Question: at which share of Pt replaced by Ni does the density of PtAs2 (Pa-3) reach 7.430 g/cm³, within 0.200 g/cm³? Calculations with r2SCAN in VASP answer it. Runs are available only at 0, 25, 50, 75 and 100 %.

At 25 %, the first run gives 9.790 g/cm³. This is above the target. To find the direction, a second run is made at 75 %. It gives 8.169 g/cm³.

By a straight line through the last two results, the target lies near 98 %. So the next run is at 100 %. It gives 7.292 g/cm³. This is within the tolerance. The search ends.

For reference, the table repeats all runs in the order they were carried out.

```json
[
  {"share replaced (%)": 25, "density (g/cm³)": 9.790},
  {"share replaced (%)": 75, "density (g/cm³)": 8.169},
  {"share replaced (%)": 100, "density (g/cm³)": 7.292}
]
```